### Which of the films that contain vanadium has the wanted density of states near the Fermi level?

Among 16 films that contain vanadium, we want one whose density of states near the Fermi level is 0.64 states/eV per atom, within 0.04 states/eV per atom. The density of states near the Fermi level comes from PBE calculations in the unnamed plane-wave code, one crystal at a time.

We already know the mean nearest-neighbour distance of every candidate from earlier calculations:

```
candidate          crystal structure                    film  mean nearest-neighbour distance (Å)
HfVSi4(010)                     Amm2                   3.6 Å                                2.453
TiV3O8(001)                     Immm                   9.8 Å                                1.869
TiV4Si3(101)                  I4/mcm                   4.2 Å                                2.428
Nb2VSn(010)                     Ama2                   3.7 Å                                2.561
V2SO3(100)                         –   9 Å, S at the surface                                1.916
Ta3V2N5(11-20)                     –   7 Å, V at the surface                                2.103
VNi2Pd2Si2Ge(010)                  –  12 Å, V at the surface                                2.389
LiLaVO4(100)                  P4/nmm                   5.7 Å                                1.977
VPt3(111)                 Cu3Au type                   9.1 Å                                2.632
VW2N3(010)                      Amm2                   7.1 Å                                2.083
VNi3(100)                     I4/mmm                   5.3 Å                                2.440
Ta3V2WC6(11-20)                    –   9 Å, W at the surface                                2.108
ZrTi3VN5(110)                   I4mm                   4.3 Å                                2.065
VMo3Si2Ge2(100)                    –  10 Å, V at the surface                                2.504
TiVO4(100)                    Pmn2_1                   5.8 Å                                1.773
VAl3(100)                     I4/mmm                   3.8 Å                                2.627
```

This rule holds for films that contain vanadium in earlier results: if the mean nearest-neighbour distance is larger, the density of states near the Fermi level is mostly higher too. It guides the search. We start with Ta3V2N5(11-20). Its density of states near the Fermi level comes out as 0.32 states/eV per atom. The result is too low, so we go to a larger mean nearest-neighbour distance. The next candidate is VNi2Pd2Si2Ge(010) (mean nearest-neighbour distance 2.389 Å). We get 0.60 states/eV per atom. This matches the target of 0.64 states/eV per atom. The search ends here.